Which of 14 crystals that contain silver has a maximum zone-centre phonon frequency without LO shift of 153 cm⁻¹ within 20 cm⁻¹? To answer this, candidates were calculated one after another using r2SCAN+D4 as implemented in the unnamed code. For all candidates, the mean atomic mass is available beforehand, as listed below.

```
candidate   structure  mean atomic mass (u)
AgBiAsI           R3m                   130
InAg3      Cu3Au type                   110
Mg2InAgS4       I-42m                    50
AgCl        rock salt                    72
AgBiSbI           R3m                   141
AgGaS2          I-42d                    60
AlAgS2       P6_3/mmc                    50
AlAgO2           R-3m                    42
KNa2AgO2         I4mm                    37
AgBiPI            R3m                   119
AlAgSiS4          I-4                    42
Na2InAgO2        I4mm                    50
InAgSe2         I-42d                    95
Na2TlAgO2        I4mm                    65
```

Earlier results for crystals that contain silver show that those with a higher mean atomic mass mostly have a lower maximum zone-centre phonon frequency without LO shift, and this trend was used to guide the choice of candidates.

Starting with AgGaS2, the calculated maximum zone-centre phonon frequency without LO shift is 366 cm⁻¹.

This is too high, so a crystal with a higher mean atomic mass was chosen next: InAgSe2, with a mean atomic mass of 95 u. It gives 211 cm⁻¹.

A straight line through the last two results puts the target at a mean atomic mass of about 108 u. Of the remaining candidates, InAg3 comes closest (110 u), and it gives 153 cm⁻¹.

This crystal meets the requirement, and no further candidates were examined.